Finding the biaxial strain in the (11-20) plane at which MgTe (wurtzite) reaches a given mean nearest-neighbour distance

At what biaxial strain in the (11-20) plane does the mean nearest-neighbour distance of MgTe (wurtzite) reach 2.797 Å, within 0.001 Å? To be settled by r2SCAN+rVV10 calculations in VASP. The available settings are 0, +0.8, +1.6 and +2.4 %. No runs are possible between or beyond them.

The first calculation, at 0 %, comes out at 2.787 Å. The result is too low, and stretching a crystal usually moves its atoms apart. Moved to +0.8 % accordingly, which gives 2.792 Å.

A straight line through the last two runs reaches the target at about +1.60 %. Nearest available setting is +1.6 %, which gives 2.797 Å. That meets the target of 2.797 Å within tolerance. No further runs needed.